## Strain normal to the plane of Si2Sn (I-4m2) as a function of biaxial strain in the (110) plane: locating a target value

This section determines, by LDA calculations in GPAW, the biaxial strain in the (110) plane that brings the strain normal to the plane of Si2Sn (I-4m2) to -1.376 % with a tolerance of 0.100 %. It should be borne in mind that the workflow permits runs at -1.6, -0.8, +0.8 and +1.6 % alone.

Run one is made at +0.8 % and gives -0.702 %. It is known that a crystal that is stretched in a plane usually gets thinner across it. With the present value too high, the search therefore moves to +1.6 %, which returns -1.408 %. This is within tolerance of the target, so the search ends here.